Which share of S replaced by O gives Li2S (antifluorite) a mean nearest-neighbour distance of 2.161 Å, within 0.020 Å? Runs with PBEsol in VASP settle it. Only 0, 25, 50, 75 and 100 % are available as settings for the runs.

Starting point: 100 %, giving 1.986 Å. Since the first run, at an extreme setting, came out too low, the search can only move in one direction. 75 % is next and yields 2.092 Å. The linear estimate from the last two runs is about 59 %, so the next run is at 50 %, the closest available setting: 2.172 Å. The result is close enough to 2.161 Å, and the search ends here.